### Finding a given minimum direct gap among crystals of space group Cm

To find which of 8 crystals of space group Cm comes within 0.1 eV of a minimum direct gap of 1.4 eV, I ran HSE06@PBE in GPAW 26.7.0 for one candidate at a time. Before these calculations, the structures were relaxed with PBE+D3(BJ), a different method.

Each candidate's mean atomic mass is known beforehand and listed here.

| candidate | mean atomic mass (u) |
|---|---|
| GaIn3S4 | 67.80 |
| AlGaIn4Se3S3 | 74.09 |
| W3MoSe2S6 | 83.15 |
| Hf4Se5S3 | 100.42 |
| Sn3Se2S4 | 71.37 |
| GaB5P2N4 | 20.15 |
| WMo2Se4S2 | 83.97 |
| Ga3InSe4 | 79.98 |

Earlier results for crystals of space group Cm point to a rule that holds for most of them: a higher mean atomic mass goes with a smaller minimum direct gap. The candidates were picked on that basis.

1. The first candidate is GaB5P2N4, with a minimum direct gap of 2.4 eV.
2. Above the target. AlGaIn4Se3S3 has a higher mean atomic mass, 74.09 u, and gives 2.1 eV.
3. Since the value is too high, the next choice is Hf4Se5S3, whose mean atomic mass is higher at 100.42 u. The result is 1.2 eV.
4. The value is too low, so a lower mean atomic mass is needed. WMo2Se4S2, at 83.97 u, gives 1.7 eV.

After four runs, I have stopped the search with nothing found. The results and the search rule put the mean atomic mass of the wanted crystal between 83.97 u and 100.42 u, with 1.4 eV as the aim, but no candidate left untried lies in that interval. The closest was Hf4Se5S3, with 1.2 eV.